Task: find the biaxial strain in the (001) plane at which the mean nearest-neighbour distance of LiScCoH5 (P4/nmm) reaches 1.717 Å, within 0.001 Å. Calculations with PBE in GPAW 26.7.0. Runs are available only at -3, -1.5, 0, +1.5 and +3 %.

Initial setting 0 %, result 1.723 Å.

−1.5 % was chosen next because stretching a crystal usually moves its atoms apart and the value so far is too high. It gives 1.717 Å. That meets the tolerance. No further runs needed.